The biaxial strain in the (100) plane at which the mean nearest-neighbour distance of BaCaSb4 (Pm) equals 3.070 Å, to within 0.002 Å, is found by calculations in UPET with PET-OMAD-S. Runs can be carried out at -3, -2, -1 and 0 % and at no other setting.

A first calculation at 0 % returns 3.075 Å.

The last result is too high, and stretching a crystal usually moves its atoms apart. Accordingly, −2 % is tried next. It yields 3.059 Å.

From the last two runs, a straight line puts the target near −0.6 %. Taking the closest setting, −1 %, gives 3.067 Å.

The search ends without a match. The neighbouring settings −1 % and 0 % give results on either side of 3.070 Å, and both lie outside the tolerance. The nearer of the two is −1 % (3.067 Å). Linear interpolation places the target at about −0.6 %.